The question here is which of 9 crystals that contain chlorine has an elastic constant C12 of 6 GPa, within 1 GPa. The elastic constant C12 is calculated with PBE+D3 in CP2K 2026.2, one candidate at a time.

We already have the mean nearest-neighbour distance of each candidate from earlier calculations. I have listed them here:

```
candidate  structure  mean nearest-neighbour distance (Å)
NaCl       rock salt                                2.841
Li2CdCl4      spinel                                2.511
LiCl       rock salt                                2.547
RbCl       rock salt                                3.373
LiAgBrCl      P4/mmm                                2.759
KCl        rock salt                                3.193
CsRbCl2         R-3m                                3.441
SnPbCl6           R3                                2.549
AgCl       rock salt                                2.772
```

In earlier results for crystals that contain chlorine, the ones with a larger mean nearest-neighbour distance were mostly the ones whose elastic constant C12 was lower, and that guided the order of the search.

I started with Li2CdCl4, which gave 31 GPa.

The result lies above the target. The next candidate was KCl, with a larger mean nearest-neighbour distance of 3.193 Å, and it gave 6 GPa.

Since that is close enough to 6 GPa, this crystal is the one the search was meant to find, and the search ends after two runs.